The task is to find, among 10 films with (11-20) faces that contain ruthenium, one with a surface energy of 3.097 J/m² ± 0.060 J/m². The candidates are calculated one after another with PBEsol in VASP. The table below gives the mean nearest-neighbour distance of every candidate, taken from earlier calculations.

```json
[
  {"candidate": "NiRu(11-20)", "crystal structure": "R-3m", "film": "7.8 Å", "mean nearest-neighbour distance (Å)": 2.460},
  {"candidate": "IrRuSi4(11-20)", "crystal structure": "R-3m", "film": "7.6 Å", "mean nearest-neighbour distance (Å)": 2.397},
  {"candidate": "CoRuSi2Sb2(11-20)", "crystal structure": "R3m", "film": "6.2 Å", "mean nearest-neighbour distance (Å)": 2.391},
  {"candidate": "RuMoN2(11-20)", "crystal structure": "P6_3/mmc", "film": "5.7 Å", "mean nearest-neighbour distance (Å)": 2.020},
  {"candidate": "CoRu(11-20)", "crystal structure": "R-3m", "film": "9.0 Å", "mean nearest-neighbour distance (Å)": 2.462},
  {"candidate": "Al4CoRu(11-20)", "crystal structure": "R-3m", "film": "8.1 Å", "mean nearest-neighbour distance (Å)": 2.408},
  {"candidate": "NiRuSi4(11-20)", "crystal structure": "R-3m", "film": "5.8 Å", "mean nearest-neighbour distance (Å)": 2.319},
  {"candidate": "Ru2N(11-20)", "crystal structure": "R-3m", "film": "6.8 Å", "mean nearest-neighbour distance (Å)": 2.021},
  {"candidate": "NiPtRu2(11-20)", "crystal structure": "P3m1", "film": "8.1 Å", "mean nearest-neighbour distance (Å)": 2.491},
  {"candidate": "IrRu(11-20)", "crystal structure": "R-3m", "film": "4.0 Å", "mean nearest-neighbour distance (Å)": 2.513}
]
```

The choice is guided by a trend seen in earlier results for films with (11-20) faces that contain ruthenium: where the mean nearest-neighbour distance is larger, the surface energy is mostly higher.

1. We start with Al4CoRu(11-20), which gives 1.668 J/m².
2. Since the value falls short of the target, we turn to a crystal with a larger mean nearest-neighbour distance, IrRu(11-20) (2.513 Å). Its result is 3.283 J/m².
3. Joining the last two results by a straight line gives a mean nearest-neighbour distance of about 2.501 Å for the target. Among those left, NiPtRu2(11-20) is closest, at 2.491 Å, and it gives 2.990 J/m².

The search ends here without a result. According to the results so far and the rule that guided the search, the mean nearest-neighbour distance of the wanted crystal should lie in the interval from 2.491 Å to 2.513 Å. No untried candidate has a mean nearest-neighbour distance in that interval. The closest value, 2.990 J/m², belongs to NiPtRu2(11-20).